Calculations with PBE0@PBE in GPAW are used to find, among 9 crystals of four elements, a crystal with a band gap of 2.0 eV, within 0.1 eV. The candidates are treated one at a time. The crystal structures used in these calculations had previously been relaxed with PBEsol.

Each candidate is listed below together with its mean atomic mass, which is already known.

\begin{tabular}{lrr}
\hline
candidate & structure & mean atomic mass (u) \\
\hline
Zn3HgSeS3 & P3m1 & 71 \\
MgZn8CdO10 & P3m1 & 41 \\
SrLaGaO4 & I4mm & 51 \\
MgZnGe2O6 & R3 & 33 \\
Zn3CdTe2S2 & Cmm2 & 78 \\
KNaAl2Te4 & I422 & 78 \\
RbYCdAs2 & Cmc2\_1 & 87 \\
Li2AlInS4 & I-4 & 35 \\
Cs2LiYCl6 & Fm-3m & 57 \\
\hline
\end{tabular}

Among crystals of four elements, a higher mean atomic mass has generally been found to accompany a smaller band gap in earlier results. The selection of candidates is guided accordingly.

The search begins with Zn3CdTe2S2, for which the calculation gives 2.3 eV.

Since the result exceeds the target, the next candidate is chosen with a higher mean atomic mass. This is RbYCdAs2, with a mean atomic mass of 87 u, and its calculation yields 2.0 eV.

With this result, the crystal sought has been found, the target of 2.0 eV having been met after two runs.